**Search among crystals of two elements for a specified band gap**

Among 10 crystals of two elements, the one with a band gap of 3.181 eV, within 0.200 eV, was sought. The band gap was calculated for one candidate at a time at the HSEsol level with VASP 6.6.1. Prior to these calculations, all structures were relaxed at the PBEsol level.

For each candidate, the mean atomic mass is already known and is given in the table below.

| candidate | structure | mean atomic mass (u) |
|---|---|---|
| TlAs | zinc blende | 140 |
| SnO2 | P3_221 | 50 |
| ZrSe2 | P4_2/nmc | 83 |
| GeO2 | I4_1/amd | 35 |
| TiO2 | C2/m | 27 |
| Hg3Bi2 | Pn-3m | 204 |
| Sn3Bi2 | Pn-3m | 155 |
| MgSe | rock salt | 52 |
| Li2O | Pn-3m | 10 |
| MgSe | zinc blende | 52 |

Earlier results for crystals of two elements show that those with a higher mean atomic mass mostly have a smaller band gap. This trend was used to guide the choice of candidates.

The search was started with MgSe (rock salt), giving 2.642 eV.

The value being below the target, the next candidate was GeO2, which has a lower mean atomic mass (35 u). It gave 4.252 eV.

Fitting a straight line to the last two results pointed to a mean atomic mass of about 46 u. Next was SnO2, with 50 u, the nearest available. Result: 3.318 eV.

This crystal is therefore the one that was sought, and the search was ended.